The aim is to find the pressure at which MgSiO3 (R-3) has a Poisson's ratio of 0.257, to within 0.001. Each trial setting is calculated with PBEsol using VASP 6.6.1. Runs are available at 0, 3, 6, 9 and 12 GPa and at no other settings.

Starting at 0 GPa, we get a result of 0.242.

With the starting setting at the edge of what is available and its result below the target, the search can only proceed in one direction. It moves to 6 GPa, where the calculation returns 0.253.

A straight line through the last two runs reaches the target at about 8.2 GPa. The nearest available setting is 9 GPa, which gives 0.257.

With this result inside the tolerance, we stop after three runs.